Crystals of space group Cm that contain selenium selected by mean nearest-neighbour distance

Among 10 crystals of space group Cm that contain selenium, one with a mean nearest-neighbour distance of 2.735 Å within 0.010 Å is sought. Candidates are calculated one after another using PET-OMAD-S in UPET. The table below lists the candidates together with their known mean atomic mass.

| candidate | mean atomic mass (u) |
|---|---|
| MgZn3Se2S2 | 55 |
| Cd4SeS3 | 78 |
| Hg6Te5Se | 160 |
| Al2Ga2Se5S | 62 |
| Zn5Te3Se2 | 87 |
| Cd2SeS | 84 |
| Pb6Se5S | 139 |
| InGe2Sb3Te4Se4 | 104 |
| Zn2Cd2HgSeS4 | 76 |
| LiSbSe2 | 72 |

Among crystals of space group Cm that contain selenium, a higher mean atomic mass has in earlier results mostly gone together with a larger mean nearest-neighbour distance, and the selection follows this relation. Pb6Se5S is taken first and gives 2.939 Å. The value lies above the target. The search therefore moves to InGe2Sb3Te4Se4, with a lower mean atomic mass of 104 u, and obtains 2.736 Å. The result matches the target of 2.735 Å within the tolerance, so this is the crystal that was looked for.